Calculations with PBEsol in GPAW were used to find the biaxial strain in its plane giving ScSbSe3 (single layer) a mean nearest-neighbour distance of 2.7159 Å, within 0.0010 Å. Only the settings -0.8, 0, +0.8 and +1.6 % were available for the runs.

The search began at 0 %, which gave 2.7057 Å. The value so far was too low. Since stretching a crystal usually moves its atoms apart, the next run used +0.8 %, which gave 2.7124 Å. Still short of the target after a step in the right direction, the search continued to +1.6 %. It gave 2.7192 Å. The search stopped here with no setting inside the tolerance. The target, 2.7159 Å, lay between the results of the adjacent settings +0.8 % and +1.6 %, and neither was within the tolerance. Of the two, +1.6 % was closer, with 2.7192 Å. A straight line between the results met the target at about +1.21 %.

The table below records every run in the order in which it was carried out.

```
strain (%)  mean nearest-neighbour distance (Å)
0                                        2.7057
0.8                                      2.7124
1.6                                      2.7192
```